**MnZnSb2O7 (C2): determination of the strain along [010] under uniaxial stress that yields a specified uniaxial stress**

The aim is to find the strain along [010] under uniaxial stress at which the uniaxial stress of MnZnSb2O7 (C2) reaches 0.29 GPa, within 0.05 GPa. This is determined by calculations with SevenNet-0 in SevenNet. Only the settings -1.6, -0.8, +0.8 and +1.6 % can be used for the runs.

The search was started at +1.6 %, where a value of 0.55 GPa was obtained.

As the result is too high and more stretching needs more tensile stress, the search was moved accordingly. With −0.8 %, −0.25 GPa was obtained.

From a straight line through the last two points, the target is expected at approximately +0.82 %, so the nearest available setting, +0.8 %, was used next, giving 0.28 GPa.

This is within the tolerance of the target, and the search was ended after three runs.